The question here is at which biaxial strain in the (0001) plane the mean nearest-neighbour distance of InCuSe2 (R-3m) reaches 2.6661 Å, within 0.0020 Å. We answer it with PBEsol calculations in the unnamed plane-wave code. Only the following settings are available for runs: -1.5, 0, +1.5 and +3 %.

To begin, we calculate at 0 %. The result is 2.6503 Å. Running +3 % next gives 2.6825 Å. This setting was chosen because the value was too low and stretching a crystal usually moves its atoms apart.

A straight line through the last two runs reaches the target at about +1.5 %. The nearest available setting is +1.5 %, which gives 2.6661 Å. The result falls within the tolerance, which completes the search.

The runs described above are collected below in the order they were made.

```
strain (%),mean nearest-neighbour distance (Å)
0,2.6503
3,2.6825
1.5,2.6661
```